At which share of Sr replaced by Ba does the Young's modulus of SrO (rock salt) reach 98 GPa, within 3 GPa? Calculations with PBEsol in VASP should answer this. Keep in mind that runs are restricted to 0, 25, 50, 75 and 100 %.

At 75 %, the result is 106 GPa. That is too high. One run alone does not tell which way to go, so the next is at 50 %. It gives 117 GPa. Drawing a straight line through the last two results gives roughly 93 %. The nearest setting we can use is 100 %, and it gives 97 GPa. That matches 98 GPa within the tolerance, so no more runs are needed.

Below is a summary of the runs, in the sequence they were carried out.

```
share replaced (%)  Young's modulus (GPa)
75                                    106
50                                    117
100                                    97
```